The maximum zone-centre phonon frequency without LO shift of 10 crystals that contain copper is calculated one candidate at a time, with PBE in the unnamed code, until one comes within 20.00 cm⁻¹ of 255.78 cm⁻¹. For each candidate, the mean atomic mass is known in advance. The values are:

| candidate | mean atomic mass (u) |
|---|---|
| AlCu2Ag (Cmmm) | 65 |
| CaLaCu4Ge4 (C2/m) | 72 |
| LaInCu2O4 (C2/m) | 56 |
| InCuF4 (Cmmm) | 42 |
| Al5Cu3Ru2 (P4/mmm) | 53 |
| Na3CuI4 (P-43m) | 80 |
| LuInCu2O4 (P-3m1) | 60 |
| MgCuP (P-62m) | 40 |
| Co2CuAg (P4mm) | 72 |
| Al2CoCu (Heusler) | 44 |

Previous results for crystals that contain copper show mean atomic mass and maximum zone-centre phonon frequency without LO shift varying in opposite directions in most cases, those with a higher mean atomic mass having a lower maximum zone-centre phonon frequency without LO shift. This was used to direct the search. For the first candidate, CaLaCu4Ge4, the maximum zone-centre phonon frequency without LO shift comes out as 224.73 cm⁻¹. The value falls short of the target. The next candidate therefore has a lower mean atomic mass: AlCu2Ag, at 65 u, which gives 258.29 cm⁻¹. Its value lies within the tolerance, and it is thus the crystal sought.